# Search among crystals of space group R3m that contain sulfur for a target mean nearest-neighbour distance

I looked for a crystal among 11 crystals of space group R3m that contain sulfur with a mean nearest-neighbour distance of 2.50 Å, within 0.01 Å, calculating the mean nearest-neighbour distance for one candidate at a time with Stillinger-Weber in LAMMPS.

Each candidate's mean atomic mass is known in advance, as shown in the table below.

```
candidate	mean atomic mass (u)
Zn4HgTe2Se2S	90.73
Cd3Hg2Se2S3	99.25
Zn3Hg5Se7S	111.50
Hg7Se2S5	123.03
Hg5TeSe2S2	135.26
Zn5CdS6	52.64
Zn7Se2S5	55.42
CdHg3Te3S	141.13
CdHgSeS	106.01
Zn5Se2S3	58.10
Zn8Hg2Te4SeS5	83.69
```

Earlier results for crystals of space group R3m that contain sulfur show that those with a higher mean atomic mass mostly have a larger mean nearest-neighbour distance. I used this to guide the choice of the next candidate. Starting with Hg5TeSe2S2, I obtain 2.60 Å. To bring the result down, I turned to CdHgSeS, which has a lower mean atomic mass of 106.01 u. Its result is 2.55 Å. Drawing a straight line through the two most recent results gives a mean atomic mass of roughly 76.76 u. I therefore calculated Zn8Hg2Te4SeS5 (83.69 u), the nearest candidate left, and obtained 2.46 Å. From a linear estimate based on the last two results, the target corresponds to a mean atomic mass near 93.61 u. The closest remaining candidate is Zn4HgTe2Se2S, with 90.73 u. Its result is 2.50 Å. The search therefore ends here, with this crystal as the one sought.